## Adjusting the biaxial strain in the (110) plane to reach a set mean nearest-neighbour distance in NbP (I4_1md)

The aim was to find the biaxial strain in the (110) plane for which NbP (I4_1md) has a mean nearest-neighbour distance of 2.444 Å, to a tolerance of 0.004 Å. Calculations were carried out with PBEsol in GPAW. Runs are available at -3, -2, -1 and 0 % and at no other settings.

We began at 0 %, which yielded 2.518 Å. The current result was too high, and given that stretching a crystal usually moves its atoms apart, the appropriate next setting was −1 %. This run returned 2.497 Å.

From a linear estimate through the last two runs, the target should be reached at roughly −3.5 %. At −3 %, the closest accessible setting, the value was 2.444 Å. The result is within the tolerance, and no further runs were needed. In total the search took three runs.